The maximum zone-centre phonon frequency without LO shift of 9 crystals that contain oxygen is calculated one by one with SevenNet-0 in SevenNet until one comes within 20 cm⁻¹ of 471 cm⁻¹.

Earlier calculations provide the mean nearest-neighbour distance for every candidate, as listed in the table.

```
candidate,mean nearest-neighbour distance (Å)
Al2CO (P-6m2),2.005
Al3Si5N9O (Pbcm),1.735
WMoO6 (P42_12),1.853
BaCaV2O6 (P4/mmm),2.098
Ca2ZnCl2O2 (I4/mmm),2.350
MgTiO3 (R-3c),1.978
Sr2CuAsO6 (Fm-3m),2.057
Sr2ZrPbO6 (Fm-3m),2.274
InBiSeO2 (I4mm),2.428
```

Since earlier results for crystals that contain oxygen show that those with a larger mean nearest-neighbour distance mostly have a lower maximum zone-centre phonon frequency without LO shift, the mean nearest-neighbour distance of each candidate offered a guide to where its maximum zone-centre phonon frequency without LO shift would lie.

For the first candidate, Al2CO, the calculated maximum zone-centre phonon frequency without LO shift is 756 cm⁻¹. The result is too high. Turning to a larger mean nearest-neighbour distance, the next candidate is Sr2ZrPbO6 (2.274 Å), which gives 780 cm⁻¹. The result for Sr2ZrPbO6 moved away from the target, against the rule of thumb, so the mean nearest-neighbour distance is not all that counts. The search continues. With the value too high, a candidate with a larger mean nearest-neighbour distance follows. InBiSeO2, whose mean nearest-neighbour distance is 2.428 Å, gives 484 cm⁻¹. The target is reached with InBiSeO2, at 484 cm⁻¹. In total, three runs were made.